Tuning the volume per atom of Na5H7Se4O18 (P-1) by biaxial strain in the (010) plane

The task is to locate the biaxial strain in the (010) plane at which Na5H7Se4O18 (P-1) reaches a volume per atom of 12.09 Å³, with a tolerance of 0.03 Å³. Calculations were done with PET-OMat-S+D3(BJ) in UPET. Only the following settings can be checked: -1.2, 0, +1.2 and +2.4 %.

First, at 0 %: 11.91 Å³. At this stage the value is too low. Given that stretching a crystal usually gives it more volume, +2.4 % is the setting to try. It returns 12.26 Å³.

On a linear estimate the target lies at about +1.2 %. Running at the nearest available setting, +1.2 %, yields 12.09 Å³. That is within tolerance of the target, so the search stops here.